The objective is to find, among 10 crystals of space group C2/m, a crystal whose minimum direct gap is 1.28 eV within 0.10 eV. Each candidate is calculated separately with PBE+D3 in CP2K 2026.2. Structural relaxation was carried out in advance with PBE, not with the method used for the values reported here.

Each candidate is listed below together with its known mean atomic mass.

<table>
<tr><th>candidate</th><th>mean atomic mass (u)</th></tr>
<tr><td>Mg5CdO6</td><td>27</td></tr>
<tr><td>In2Ge2O7</td><td>44</td></tr>
<tr><td>LaLuO3</td><td>72</td></tr>
<tr><td>Ga2AsP</td><td>61</td></tr>
<tr><td>CdSnO3</td><td>56</td></tr>
<tr><td>Cd3HgO4</td><td>75</td></tr>
<tr><td>NaLi3C2O6</td><td>14</td></tr>
<tr><td>Ca2SnTeO6</td><td>42</td></tr>
<tr><td>KAu3S2</td><td>116</td></tr>
<tr><td>AgPS3</td><td>47</td></tr>
</table>

The selection relies on a trend seen in earlier results for crystals of space group C2/m: those with a higher mean atomic mass mostly have a smaller minimum direct gap. The first candidate is LaLuO3, whose minimum direct gap comes out as 4.01 eV. Since the result exceeds the target, the next candidate should have a higher mean atomic mass. This is KAu3S2 (116 u), which gives 1.33 eV. This crystal matches the target of 1.28 eV within the tolerance. The search ends after two runs.